Using PBE in VASP 6.6.1, we look for the pressure that brings the density of TiBiO3 (cubic perovskite) to 8.33 g/cm³, allowing a tolerance of 0.02 g/cm³. It should be kept in mind that the calculations were restricted to 0, 2, 4 and 6 GPa.

We begin at 4 GPa, where the calculation yields 8.28 g/cm³. The current value is too low, and the physics offers a clear guide here: pressure raises the density. Following this, the search turns to 6 GPa, where the value is 8.36 g/cm³. The search ends without a suitable setting. The target, 8.33 g/cm³, falls between the results for 4 GPa and 6 GPa, two adjacent settings, and neither lies within the tolerance. The nearer result is that of 6 GPa, at 8.36 g/cm³. Interpolating linearly between them suggests the target would be reached near 5.3 GPa.